Which of 11 crystals that contain aluminium has a formation energy of −2.9088 eV/atom, within 0.0500 eV/atom? This is answered by calculating the formation energy of one candidate at a time, with r2SCAN in the unnamed code. For each candidate, the mean nearest-neighbour distance is already known from previous calculations. These values are listed below.

| candidate | structure | mean nearest-neighbour distance (Å) |
|---|---|---|
| Ga3AlN4 | R-3m | 2.08 |
| Ti3Ta3Al2C4 | P-3m1 | 2.26 |
| AlGa5As2P4 | P3m1 | 2.35 |
| AlAgS2 | P3m1 | 2.41 |
| Al6NiRh3IrRu | Fmmm | 2.54 |
| Al6CoNiRu | Imm2 | 2.44 |
| Al4Ni3Rh | P4/mmm | 2.49 |
| TiAlN2 | P4/mmm | 2.07 |
| MgHfAl2O6 | P4/mmm | 1.95 |
| TiTaAlW | F-43m | 2.76 |
| TaAl4W | P4/mmm | 2.70 |

The choice of candidates is guided by earlier results for crystals that contain aluminium. In these, a larger mean nearest-neighbour distance has mostly come with a higher formation energy.

1. The first candidate is Ti3Ta3Al2C4, and its formation energy comes out as −0.8484 eV/atom.
2. The last result is too high, so a crystal with a smaller mean nearest-neighbour distance is next: TiAlN2, whose mean nearest-neighbour distance is 2.07 Å. It gives −1.5263 eV/atom.
3. That is above the target. The next candidate therefore has a smaller mean nearest-neighbour distance: MgHfAl2O6, at 1.95 Å, which gives −2.9103 eV/atom.

It matches the target of −2.9088 eV/atom, so the search ends here.